The target is a minimum optical phonon frequency of 98 cm⁻¹, with a tolerance of 4 cm⁻¹, among 15 crystals that contain gallium. Each candidate is calculated separately with PET-OMat-S in UPET.

For each candidate, the bulk modulus from earlier calculations is as follows.

```
candidate,structure,bulk modulus (GPa)
Ga3Ge2,P4/mbm,51.3
LuScGaAu,F-43m,84.2
AlGa2Sb2P,Imm2,53.2
GaIn2As3,P3m1,51.5
LaGaNi2Si,I4mm,101.2
Ti6AlGaC2,P4/mmm,149.7
Ga2Ru3Sb2,C2/m,101.5
Li2VGaO4,C2/m,121.8
Ga2BSbAs2,Cm,67.9
AlGa5Sb4As2,Cm,48.5
Mn2GaTlCo4,R-3m,138.0
AlGaIrRu,P4mm,210.7
Sc2Ga3InN6,Pm,188.3
YSc2Ga2N5,R-3m,180.1
GaW4S8,F-43m,87.8
```

In earlier results for crystals that contain gallium, the bulk modulus and the minimum optical phonon frequency mostly rise together. A higher bulk modulus therefore points to a higher minimum optical phonon frequency, and that guides the choice. I started with Ga2BSbAs2 and got a minimum optical phonon frequency of 63 cm⁻¹. That is too low, so the next pick has a higher bulk modulus: Li2VGaO4, with 121.8 GPa. It gives 165 cm⁻¹. A linear estimate from the last two points places the target near a bulk modulus of 86.4 GPa. The nearest candidate left is GaW4S8 (87.8 GPa), which gives 97 cm⁻¹. With this result inside the tolerance, the search is complete after three runs.